The aim is the biaxial strain in the (10-10) plane at which Si4GeSn2C5 (P3m1) has a density of 4.597 g/cm³, to within 0.010 g/cm³. Calculations use SevenNet-0 in SevenNet. The choice is limited to 0, +1.2, +2.4 and +3.6 %, since calculations are possible at these settings and at no others.

A first run at 0 % yields 4.795 g/cm³. It is known that stretching a crystal usually lowers its density. Because the current value is too high, the next run used +1.2 % and obtained 4.727 g/cm³. A linear estimate puts the target at roughly +3.5 %, so the next run is at +3.6 %, the closest setting. It gives 4.593 g/cm³. That result is within the tolerance, and the search stops after three runs.